Which pressure sets the mean nearest-neighbour distance of Sr2ZrNbO6 (P4/mmm) to a given value

Question: at what pressure does the mean nearest-neighbour distance of Sr2ZrNbO6 (P4/mmm) reach 2.215 Å, within 0.001 Å? I answered this with SevenNet-l3i5 calculations in SevenNet 0.13.0. The setting can only take the values 0, 1.5, 3, 4.5 and 6 GPa.

A first run at 0 GPa yields 2.221 Å. Current result: too high. Pressure usually brings the atoms closer together, so the correction points one way, and 1.5 GPa is the next run. It gives 2.215 Å. The target was 2.215 Å, and this result is within the tolerance, which ends the search.